# Finding the biaxial strain in the (11-20) plane at which Zn2SiSnO6 (R3) reaches a given density

We seek the biaxial strain in the (11-20) plane at which Zn2SiSnO6 (R3) has a density of 5.96 g/cm³, to within 0.01 g/cm³. The density is calculated with CHGNet 0.3.0+D3(BJ) using the chgnet package. Consider only 0, +1.2, +2.4 and +3.6 %, since runs at any other setting are not possible here.

A first calculation at +1.2 % gives 6.11 g/cm³.
The current result is too high. It is known that stretching a crystal usually lowers its density. The search therefore moves to +3.6 %, which gives 5.96 g/cm³.
With 5.96 g/cm³ at +3.6 %, the search is complete after two runs.